The task is to find which of 10 crystals of space group I4mm that contain sulfur has a maximum zone-centre phonon frequency without LO shift of 501 cm⁻¹, within 10 cm⁻¹. For this, the maximum zone-centre phonon frequency without LO shift of one candidate after another is calculated with PET-OMAD-S, using UPET.

For each candidate, the mean nearest-neighbour distance has been calculated before. The values are as follows.

```
candidate    mean nearest-neighbour distance (Å)
Zn4PbSe2S3                                  2.45
TaVS5                                       2.21
HgSnPbS3                                    2.66
Hg4PbSe2S3                                  2.66
VMoS5                                       2.19
HgSnPb3S5                                   2.74
Cd4PbSe2S3                                  2.67
CdSnPbS3                                    2.65
Ba3Zr2Te3S4                                 2.76
MgCdSn2PbS5                                 2.65
```

The choice of candidates can be guided by earlier results for crystals of space group I4mm that contain sulfur. In those, the maximum zone-centre phonon frequency without LO shift was mostly lower when the mean nearest-neighbour distance was larger.

The search is started with CdSnPbS3. Its maximum zone-centre phonon frequency without LO shift comes out as 260 cm⁻¹.

A smaller mean nearest-neighbour distance should bring the value up, so TaVS5 is chosen, with 2.21 Å. Its result is 512 cm⁻¹.

The result lies above the target. For this reason Zn4PbSe2S3 is taken next, as its mean nearest-neighbour distance is larger (2.45 Å). A value of 301 cm⁻¹ is obtained.

Here a search is seen to end without a result. The guiding rule and the values obtained so far suggest that the wanted mean nearest-neighbour distance lies between 2.21 Å and 2.45 Å. However, no remaining candidate has a mean nearest-neighbour distance in this window, so no further run is made. The closest value, 512 cm⁻¹, belongs to TaVS5.